This section finds, by SCAN calculations in VASP, the biaxial strain in the (001) plane at which the strain normal to the plane of Si2SnC3 (I-4m2) comes within 0.20 % of 1.88 %. Calculations are available only at -2.4, -1.2, +1.2 and +2.4 %.

An initial calculation at -1.2 % gives 0.88 %. The result is too low. The next setting, -2.4 %, was taken on the side indicated by the fact that a crystal that is stretched in a plane usually gets thinner across it. It gave 1.74 %. This is within the tolerance of the target, and the search ends.